PBE calculations in VASP 6.6.1 are used to find the share of As replaced by P that gives InAs (zinc blende) a lattice parameter a of 5.9535 Å. A result within 0.0100 Å counts as a match. Runs are available only at 0, 25, 50, 75 and 100 %.

The first calculation is done at 0 %. It gives 6.1904 Å. The search began at the end of the range. That first value was too high. So the remaining settings all lie on one side. Next comes 25 %, which gives 6.1327 Å. Still short of the target, though the last step helped. The search goes on to 50 %. There the value is 6.0755 Å. The direction was right, the distance too short. A run at 75 % gives 6.0148 Å. The last change moved the value the right way. Going further, to 100 %, gives 5.9586 Å. That is within the allowed distance from 5.9535 Å. The search is complete.